Our target is a density of 4.666 g/cm³ for Cd2Ge2AsP3 (C2), with a tolerance of 0.004 g/cm³. The setting we vary is the strain along [100] under uniaxial stress, and each run uses PET-OMat-S in UPET. Runs are limited to -2, -1, 0, +1 and +2 %, and no other setting can be chosen.

Our first setting is 0 %. The result is 4.675 g/cm³. So far the result is too high, and stretching a crystal usually lowers its density. The search therefore moves to +2 %, on the side that corrects this, and obtains 4.635 g/cm³. Since the results at 0 % and +2 % bracket the target, we try +1 %, which lies between them, and get 4.655 g/cm³. The workflow stops here and reports that no setting reaches the target. The target of 4.666 g/cm³ lies between the results of the adjacent settings 0 % and +1 %, and neither is within the tolerance. Of the two, 0 % is closer, giving 4.675 g/cm³. A linear estimate between them suggests about +0.4 %.